The aim is to find the strain along [110] under uniaxial stress at which the volume per atom of ZnCu2GeS4 (I-4) reaches 18.79 Å³, within 0.01 Å³. This is determined by calculations with PET-OMat-S in UPET. The setting can take only the values -3, -2, -1 and 0 %, and no others are available for calculation.

A first calculation at -2 % gives a value of 18.88 Å³. At this stage the result was too high. It is known that stretching a crystal usually gives it more volume. Accordingly, the search moved to -3 %, where the calculated value was 18.79 Å³. As this is within the tolerance of the target value, no further runs were made. The search required two runs.